# Matching a wanted density among crystals of space group P6/mmm

Which of 12 crystals of space group P6/mmm has a density of 4.5 g/cm³, within 0.3 g/cm³? To answer this, the candidates are calculated one at a time with RPBE in the unnamed code. For each candidate, the known mean atomic mass is listed below.

| candidate | mean atomic mass (u) |
|---|---|
| Sr | 88 |
| Mn | 55 |
| Zn | 65 |
| Os | 190 |
| Cd | 112 |
| Fe | 56 |
| Ca | 40 |
| TiB2 | 23 |
| Ge | 73 |
| Co | 59 |
| Ag | 108 |
| ScTl2Co3 | 105 |

Among crystals of space group P6/mmm, the mean atomic mass and the density mostly rise together. So a higher mean atomic mass points to a higher density. This guides the next choice. Mn is the first candidate. Its density is 8.3 g/cm³. This is too high. So the next candidate should have a lower mean atomic mass. It is TiB2, with a mean atomic mass of 23 u. It gives 4.4 g/cm³. This crystal is the one sought. The search took two runs.